## Screening crystals that contain arsenic for a target band gap

The task was to identify which of 13 crystals that contain arsenic has a band gap of 0.387 eV within 0.040 eV. The band gap was computed successively for individual candidates with WC in FLEUR. Structural relaxation had been carried out beforehand using PBEsol. For all candidates, the mean atomic mass is known in advance, as listed below.

| candidate | mean atomic mass (u) |
|---|---|
| Mg2AsI (R3m) | 62.61 |
| B3AsN2 (I-4m2) | 22.56 |
| Al2In2BiSbAs2 (Pmm2) | 95.52 |
| In8AsP7 (Fmm2) | 75.64 |
| Ca4As2O (I4/mmm) | 46.59 |
| Ag3AsS3 (R3c) | 70.67 |
| Ca2AsCl (P3m1) | 47.63 |
| GaInAsN (P3m1) | 68.37 |
| AlGa4As5 (I-4) | 68.05 |
| InBiSbAs (R3m) | 130.12 |
| In4AsP3 (R-3m) | 78.39 |
| In4As3P (P-4m2) | 89.38 |
| VMnAs2 (P-3m1) | 63.93 |

Among crystals that contain arsenic, a higher mean atomic mass has mostly been found together with a smaller band gap in earlier results, and the selection of candidates was guided accordingly. We began with B3AsN2, for which the band gap is 0.671 eV. The value lies above the target. The next candidate, Ca4As2O, has a higher mean atomic mass of 46.59 u and gives 1.114 eV. The outcome for Ca4As2O does not follow the rule of thumb, suggesting that the mean atomic mass accounts for only part of the variation. With the value above the target, the search moved to In8AsP7, a crystal with a higher mean atomic mass (75.64 u), which gives 0.400 eV. As this value matches the target within the tolerance, the search ends with this crystal, after three runs in total.